I have 8 crystals of space group I-4m2 to choose from and want one with a minimum optical phonon frequency of 193.1 cm⁻¹, within 2.0 cm⁻¹. The minimum optical phonon frequency is calculated with r2SCAN in VASP 6.6.1, candidate by candidate. The following table lists the bulk modulus for every candidate, as known from earlier calculations.

```
candidate,bulk modulus (GPa)
Al3SbAs2,68.68
GaB2PN2,215.71
Mg3Be2Se4S,62.75
Al3As2N,100.83
AlIn4P5,72.30
AlIn2As3,63.90
AlIn4Sb5,46.00
AlIn4As5,61.15
```

Earlier results on crystals of space group I-4m2 link a higher bulk modulus to a higher minimum optical phonon frequency in most cases, and I rely on that when picking candidates.

I begin the search with Mg3Be2Se4S and obtain a minimum optical phonon frequency of 49.3 cm⁻¹. The value falls short of the target, so I move to GaB2PN2, whose bulk modulus of 215.71 GPa is higher. The calculation gives 193.8 cm⁻¹. That matches the target of 193.1 cm⁻¹, and I stop after two runs.